# A target elastic constant C12 among crystals that contain calcium

We search 14 crystals that contain calcium for an elastic constant C12 of 57.4 GPa, within 4.0 GPa, calculating one candidate after another with PBEsol as implemented in VASP.

For reference, the following table lists the formation energy of each candidate, taken from earlier calculations.

```json
[
  {"candidate": "CaAs2C", "structure": "R-3m", "formation energy (eV/atom)": 0.313},
  {"candidate": "SrCaPI", "structure": "P4/mmm", "formation energy (eV/atom)": -1.255},
  {"candidate": "CaWO4", "structure": "I4_1/a", "formation energy (eV/atom)": -2.700},
  {"candidate": "CaZrSeO2", "structure": "P4/mmm", "formation energy (eV/atom)": -2.554},
  {"candidate": "CaAl2S4", "structure": "spinel", "formation energy (eV/atom)": -1.295},
  {"candidate": "CaIn3", "structure": "Cu3Au type", "formation energy (eV/atom)": -0.360},
  {"candidate": "Ca2TiSnO6", "structure": "P4/mmm", "formation energy (eV/atom)": -2.692},
  {"candidate": "CaZn2P2", "structure": "P-3m1", "formation energy (eV/atom)": -0.713},
  {"candidate": "CaGe2PbO6", "structure": "Fm-3m", "formation energy (eV/atom)": -1.881},
  {"candidate": "CaAg2S2", "structure": "P-3m1", "formation energy (eV/atom)": -0.900},
  {"candidate": "Ca2HfGeO6", "structure": "Fm-3m", "formation energy (eV/atom)": -2.895},
  {"candidate": "CaRh2P2", "structure": "I4/mmm", "formation energy (eV/atom)": -1.037},
  {"candidate": "Sr2CaTe3", "structure": "P-3m1", "formation energy (eV/atom)": -1.703},
  {"candidate": "CaSn3Se4", "structure": "Pm-3m", "formation energy (eV/atom)": -0.849}
]
```

Earlier work on crystals that contain calcium suggests a helpful rule for them: where the formation energy is higher, the elastic constant C12 is mostly lower. This guides the choice.

First up is CaZrSeO2, which gives 81.4 GPa. Too high, so a higher formation energy is called for. The next choice is CaGe2PbO6, at -1.881 eV/atom, and it yields 124.4 GPa. Against the rule of thumb, the result for CaGe2PbO6 moved away from the target, so the formation energy is clearly not all that counts. The search continues. With the result above the target, we try CaZn2P2, whose formation energy of -0.713 eV/atom is higher. Its result is 42.0 GPa. From a linear estimate based on the last two results, the target lies at a formation energy of about -0.931 eV/atom. Among those left, CaAg2S2 is nearest (-0.900 eV/atom) and gives 54.9 GPa. So this crystal is the one sought, found in four runs.